Goal: a mean nearest-neighbour distance of 2.4704 Å (within 0.0009 Å) for AlCo (CsCl type), reached by changing the strain along [111] under uniaxial stress. Calculations were done with SevenNet-0 in SevenNet. Only the settings 0, +1.5, +3 and +4.5 % were available for the runs.

A first run was made at +3 % and gave 2.4639 Å.
Too low. With only one point the direction was unclear, so we ran a second calculation at +1.5 %, which gave 2.4680 Å.
Drawing a straight line through the last two results put the target near +0.6 %. The closest setting we could use was 0 %. It gave 2.4725 Å.
The search ended without a match. The target of 2.4704 Å lay between the results for 0 % and +1.5 %, which are adjacent settings, yet both missed the tolerance. 0 % came closest at 2.4725 Å. Linear interpolation put the target at about +0.7 %.